## Identification of a crystal with a target electron affinity among films with (110) faces that contain arsenic

Among 10 films with (110) faces that contain arsenic, one is to be found whose electron affinity equals 4.43 eV within a tolerance of 0.04 eV. The candidates are calculated one after another, with HSE06@PBE in GPAW 26.7.0. Prior to these calculations, each crystal structure was relaxed with r2SCAN.

The following values of the band gap are available from earlier calculations.

```
candidate      crystal structure                    film  band gap (eV)
AlAs(110)            zinc blende                  16.1 Å          1.696
Al2SbAs(110)                   –  9 Å, As at the surface          1.520
AlGa2As3(110)             Cmc2_1                  11.8 Å          1.950
GaAs(110)            zinc blende                  10.1 Å          1.390
LiMgAs(110)         half-Heusler                   6.6 Å          1.878
Al2AsP(110)               Pmn2_1                  13.6 Å          2.327
YAsO4(110)              I4_1/amd                   5.0 Å          5.500
BAs(110)             zinc blende                  11.8 Å          0.942
BeSiAs2(110)               I-42d                  11.3 Å          1.083
MgSnAs2(110)               I-42d                  10.8 Å          1.400
```

Earlier results for films with (110) faces that contain arsenic show a tendency for a larger band gap to go with a smaller electron affinity, and this tendency guides the search.

For LiMgAs(110), taken first, the electron affinity comes out as 3.11 eV.

As the result is too low, BAs(110) is taken next, its band gap of 0.942 eV being smaller. The calculation gives 4.54 eV.

A straight line through the last two results puts the target at a band gap of about 1.014 eV. Of the remaining candidates, BeSiAs2(110) comes nearest (1.083 eV), and it gives 4.45 eV.

This crystal is therefore the one sought, and the search is ended.